Pressure needed for a chosen change in volume per atom in ScAl2BiO6 (I-42m)

We look for the pressure at which ScAl2BiO6 (I-42m) has a change in volume per atom of -3.668 %, within 0.200 %. The runs use SevenNet-0 in SevenNet. The available settings are 2.5, 5, 7.5 and 10 GPa. No other settings can be run.

A first calculation at 2.5 GPa returns -1.279 %. After a first run at the end of the range that came out too high, only one direction is left. 7.5 GPa gives -3.591 %. The result meets the tolerance. We stop here.